Determination of the biaxial strain in the (110) plane at which MnFe3 (P4/mmm) attains a specified mean nearest-neighbour distance

The biaxial strain in the (110) plane at which the mean nearest-neighbour distance of MnFe3 (P4/mmm) reaches 2.451 Å, within 0.001 Å, is sought. It is determined by calculations with PBE in GPAW 26.7.0. Runs are limited to the following settings: -2, -1, 0, +1 and +2 %.

A first calculation is made at +1 %, with the result 2.457 Å. Because stretching a crystal usually moves its atoms apart, a value that is too high indicates on which side the search should continue. Accordingly, -1 % is tried next, and 2.445 Å is obtained. A straight line through the last two runs reaches the target at about 0.0 %. The nearest available setting, 0 %, gives 2.451 Å. The result agrees with the target, 2.451 Å, to within the tolerance. The search is therefore stopped.